Which biaxial strain in the (001) plane brings the strain normal to the plane of Nb2W2Mo (Cm) to 1.8 %, within 0.3 %, was established by successive PBEsol calculations with GPAW 26.7.0. Only the settings -3, -1.5, +1.5 and +3 % can be examined, as the runs are restricted to these values.

The search begins at −3 %, where the value is 3.8 %. It is known that a crystal that is stretched in a plane usually gets thinner across it. As the result so far was too high, the search continued with +1.5 %, yielding −1.4 %. From the last two runs, a linear estimate puts the target at roughly −1.3 %. The closest setting that can be used is −1.5 %, where the value is 1.8 %. This lies within the tolerance, and the search ended there.